## Locating a required band gap among crystals of space group I-4

Problem: 16 crystals of space group I-4 are candidates for a band gap of 1.55 eV, within 0.20 eV. We calculate them one by one with SCAN in VASP. The geometries come from an earlier relaxation with another method, r2SCAN. Known beforehand is the mean atomic mass of every candidate:

| candidate | mean atomic mass (u) |
|---|---|
| Zr2HfTiO8 | 44.73 |
| ZnHg4Te4Se | 145.71 |
| MgCdSn2P4 | 62.25 |
| MgHg4Te4Se | 141.60 |
| BeCd4Se5 | 85.35 |
| LuHf2TaO8 | 70.07 |
| Be2GeSnBi4 | 130.66 |
| LaTiSnO6 | 44.61 |
| ScHf2TaO8 | 59.24 |
| Al2CdS4 | 42.09 |
| SiSnPb2Sb4 | 131.03 |
| MgCdGe2P4 | 50.73 |
| CdHg4Te4Se | 150.41 |
| Hf2SiGeO8 | 48.81 |
| BaCaW2O8 | 56.09 |
| YHf2TaO8 | 62.90 |

Use the trend found earlier for crystals of space group I-4: a higher mean atomic mass mostly means a smaller band gap.

The search begins with BaCaW2O8, giving 4.72 eV. Since the value is too high, Be2GeSnBi4 follows, its mean atomic mass being higher at 130.66 u. It yields 0.00 eV. The result is below the target, so we move to a lower mean atomic mass and take BeCd4Se5, at 85.35 u. Result: 1.38 eV. Its value matches 1.55 eV within the tolerance, so this is the crystal looked for.